### Target mean nearest-neighbour distance: a search among crystals that contain niobium

This memo tracks a search through 13 crystals that contain niobium for a mean nearest-neighbour distance of 2.774 Å, within 0.030 Å. Each candidate is run separately with SCAN in VASP 6.6.1.

The mean atomic mass of each candidate is already known and is listed below.

```
candidate          structure  mean atomic mass (u)
NbW2             cubic Laves                 153.5
TaNbCN                  Pmm2                  75.0
HfNbW2C4                Pmm2                  85.9
NbRh3             Cu3Au type                 100.4
NbC                  WC type                  52.5
TiNbVN3                 P3m1                  39.0
YNbO4                  P-4m2                  41.0
Zr2HfNbSi4                Pm                  70.8
NbPbO3      cubic perovskite                  69.6
NbGaFe2              Heusler                  68.6
NbSeF2                P4/mmm                  52.5
LiNbO3                  R-3c                  29.6
NbPbAsO6                P312                  52.3
```

For crystals that contain niobium, earlier results point to a trend: the mean atomic mass and the mean nearest-neighbour distance mostly rise together. So a higher mean atomic mass suggests a larger mean nearest-neighbour distance, and we pick accordingly.

1. We start with LiNbO3. Its mean nearest-neighbour distance is 1.965 Å.
2. Too low. Next is NbRh3, whose mean atomic mass is higher at 100.4 u, and it gives 2.727 Å.
3. Below target, so on to NbW2, where the mean atomic mass is higher (153.5 u). It gives 2.781 Å.

The search is done, since this crystal is the match. Total: three runs.